At what strain along a shortest lattice vector under uniaxial stress does the film height of GeSb2Te4 (single layer) come to 10.84 Å (within 0.01 Å)? To find out, we ran PBEsol calculations in GPAW 26.7.0. The available settings are -2, -1, 0, +1 and +2 %, and no others can be run.

At +1 %, the first calculation gives 10.87 Å. The value is too high, but one run does not show the direction. We try −1 % next and get 10.95 Å. A linear estimate based on the last two runs lands at about +1.7 %. The run at the nearest setting, +2 %, gives 10.84 Å. The target of 10.84 Å is met within the tolerance, and the search ends here.